### Selecting a crystal from the crystals that contain selenium by its effective electron mass

To find a crystal among 8 crystals that contain selenium with an effective electron mass of 0.56 mₑ (within 0.02 mₑ), candidates were calculated one after another at the r2SCAN+D3(BJ) level using the unnamed plane-wave code. Table entries below give the minimum direct gap of each candidate as known from earlier calculations.

```
candidate         minimum direct gap (eV)
GeSnSe2S2 (Pm)                       0.74
Cd5Te2Se2S (R3m)                     0.46
Cd4Te2SeS (P3m1)                     0.60
BiSbSe3 (C2/m)                       0.75
Al8Se5S3 (P3m1)                      2.71
BaYSe2F (P4/mmm)                     2.22
Mo3TeSeS4 (Cm)                       1.50
Na4SeSO8 (F222)                      4.74
```

Earlier results for crystals that contain selenium show that those with a larger minimum direct gap mostly have a larger effective electron mass. This guides the choice among the candidates.

For the first candidate, Na4SeSO8, the calculation gives 0.64 mₑ. The value lies above the target, and the next candidate, Al8Se5S3, has a smaller minimum direct gap of 2.71 eV. It yields 0.55 mₑ. This matches the target of 0.56 mₑ within the tolerance, so this crystal is the one in question.